We want the pressure that brings the volume per atom of NbWMoSi6 (Imm2) to 13.745 Å³, with a tolerance of 0.030 Å³. To find it, we run calculations with PBE in Quantum ESPRESSO at several settings. For this exercise, a calculation can be done at 0, 2, 4 and 8 GPa, but not in between or beyond these values.

We start at 0 GPa. The result is 14.009 Å³. The current value is too high, and pressure lowers the volume per atom. Both together point to 2 GPa as the next setting. Running it gives 13.869 Å³.

Using a linear estimate through the last two points gives about 3.8 GPa. The nearest setting is 4 GPa, and there the value is 13.736 Å³. This is within the tolerance, so the search ends here.